The question here is which strain along [1-100] under uniaxial stress gives ZnCdTeSe (P3m1) a density of 5.653 g/cm³, to within 0.007 g/cm³. Calculations with PET-MAD-S 1.6, run in UPET, are used to answer it. Within this protocol, a run can be made at each of -4.5, -3, -1.5 and 0 %, and at no setting outside this list.

At 0 %, the starting point, the calculation gives 5.563 g/cm³. Because stretching a crystal usually lowers its density, a result that is too low tells us which side to search next. The protocol takes -3 % and obtains 5.633 g/cm³. From the last two results a linear estimate of -3.9 % follows. The nearest available setting to this is -4.5 %, which gives 5.668 g/cm³. The target of 5.653 g/cm³ is bracketed by the neighbouring settings -4.5 % and -3 %, but it is reached by neither of them within the tolerance. The smaller deviation belongs to -4.5 %, with 5.668 g/cm³. Drawing a straight line between the two results, the target would lie at about -3.9 %.